The band gap of AlIn2N3 (Imm2) should come to 0.569 eV, within 0.004 eV. The question is which strain along [001] under uniaxial stress achieves this. Runs with PBEsol in VASP are used to find out. Settings are fixed in advance. They are -3.6, -2.4, -1.2 and 0 %, and runs are possible at these only.

The first run is at 0 %. It gives 0.540 eV.

Run one sat at the edge of the available settings. It came out too low. The remaining candidates all lie on one side. Next is −1.2 %. Its value is 0.569 eV. This run at −1.2 % gives 0.569 eV. That is close enough to 0.569 eV. The search ends here.